## Required biaxial strain in the (0001) plane for a target in-plane stress in Al (hcp)

The in-plane stress of Al (hcp) depends on the biaxial strain in the (0001) plane. Target: 1.5 GPa, tolerance 0.1 GPa. Each run is a PBEsol calculation in GPAW. We can run at -1, -0.5, +0.5 and +1 % and at no other setting.

Run 1 at -0.5 % gives -0.6 GPa. It is known that more stretching needs more tensile stress. The value is too low, so +1 % is the next setting. It gives 1.5 GPa. The result is close enough to 1.5 GPa. The search ends here, after two runs.